Which of 13 crystals that contain tin has a formation energy of -1.17 eV/atom, within 0.05 eV/atom? To answer this, the formation energy is computed for each candidate in turn, with PBEsol in VASP 6.6.1. For each candidate, the volume per atom has been determined in earlier calculations:

```
candidate      structure  volume per atom (Å³)
SnPbBi2O6            R32                16.582
GeSnTe4              I-4                33.782
InCuSn2            P-6m2                23.133
Tl2CdSnSb4            Cm                35.514
CaCdSn2             Amm2                27.281
HgSn2Pb2Te5         P4mm                30.426
Cu5AgSn2            Pmm2                14.622
CdSn2Pb2Te5         P4mm                30.477
SrCaHfSnO6           I-4                12.978
CuAg2PdSn2          Immm                18.161
GeSn         zinc blende                28.807
SnPb2S3            P-3m1                25.025
Sn5S4O            I4/mmm                22.118
```

Among crystals that contain tin, earlier calculations indicate that those with a larger volume per atom generally also have a higher formation energy, and the selection was made on this basis.

Starting with CdSn2Pb2Te5, the calculated value is -0.15 eV/atom. The value exceeds the target. The next candidate therefore has a smaller volume per atom: Sn5S4O, at 22.118 Å³, which gives -0.49 eV/atom. The result lies above the target, so SnPbBi2O6, whose volume per atom is smaller at 16.582 Å³, is calculated next. It yields -1.14 eV/atom. Its value lies within the tolerance, and it is thus the crystal sought.